Finding the biaxial strain in the (001) plane at which ZrHf3O8 (P-42m) reaches a target minimum direct gap

We want a minimum direct gap of 4.561 eV for ZrHf3O8 (P-42m), within 0.007 eV. The setting to change is the biaxial strain in the (001) plane. All runs are PBE calculations in the unnamed plane-wave code. The available settings are -2.25, -1.5, -0.75 and 0 %. Runs at any other setting are not possible.

At 0 %, the first run gives 4.507 eV. The first run used the setting at one end of the range, and its result was too low. Only settings on one side remain. The next run uses −0.75 % and gives 4.558 eV. The result lies within the tolerance of the target value. We stop.